### Matching a target band gap within a set of crystals of space group P6_3/mmc

The task is to pick out, from 8 crystals of space group P6_3/mmc, one that has a band gap of 3.7 eV within 0.1 eV. We calculate the band gap for a single candidate at a time with HSEsol, run in VASP. The geometry of each crystal was taken from a previous relaxation, which used LDA as its method.

We already know the mean atomic mass for all candidates, and it is listed below.

```
candidate,mean atomic mass (u)
GaCuO2,41.32
NaLiO,15.31
AlCuO2,30.63
InCuO2,52.59
CsLiO,51.95
LiAgO,43.60
CuScO2,35.12
RbLiO,36.14
```

Earlier results for crystals of space group P6_3/mmc show that those with a higher mean atomic mass mostly have a smaller band gap, and we can use this to guide our choice. To get started, we calculate LiAgO and obtain 0.0 eV. To bring the value up toward the target, we pick a crystal with a lower mean atomic mass, namely NaLiO with 15.31 u. It yields 5.1 eV. Since the result is too high, the next candidate should have a higher mean atomic mass. CuScO2, at 35.12 u, gives 3.7 eV. Since this result falls within the tolerance, we have found the crystal that matches 3.7 eV, after three runs.